### Matching a wanted formation energy within crystals of space group P-62m that contain nitrogen

The formation energy should be -1.3437 eV/atom, within 0.0200 eV/atom. Candidates: 8 crystals of space group P-62m that contain nitrogen, calculated in turn with PBEsol in Quantum ESPRESSO 7.5.

Known volumes per atom of the candidates, from earlier calculations:

```json
[
  {"candidate": "Ta2RuN3", "volume per atom (Å³)": 10.856},
  {"candidate": "Ta2MoN3", "volume per atom (Å³)": 11.013},
  {"candidate": "Sr2H3NO6", "volume per atom (Å³)": 10.981},
  {"candidate": "Ta4Nb2C3N3", "volume per atom (Å³)": 10.937},
  {"candidate": "TaN", "volume per atom (Å³)": 11.190},
  {"candidate": "Ta4V2C3N3", "volume per atom (Å³)": 10.226},
  {"candidate": "Ta2WN3", "volume per atom (Å³)": 11.062},
  {"candidate": "Hf3W2MoN6", "volume per atom (Å³)": 10.601}
]
```

The choice of candidates follows a trend seen earlier for crystals of space group P-62m that contain nitrogen. Those with a larger volume per atom mostly have a lower formation energy.

The first candidate is Ta4Nb2C3N3. Its formation energy comes out as -0.8418 eV/atom.

Too high, so a crystal with a larger volume per atom is next: Ta2WN3 (volume per atom 11.062 Å³). It gives -1.0417 eV/atom.

The result is too high. Moving to a larger volume per atom, TaN at 11.190 Å³ gives -1.3939 eV/atom.

The search ended without a match. Based on the results so far and the search rule, the wanted crystal should have a volume per atom between 11.062 Å³ and 11.190 Å³, but none of the untried candidates falls in that range. The closest result was that of TaN, at -1.3939 eV/atom.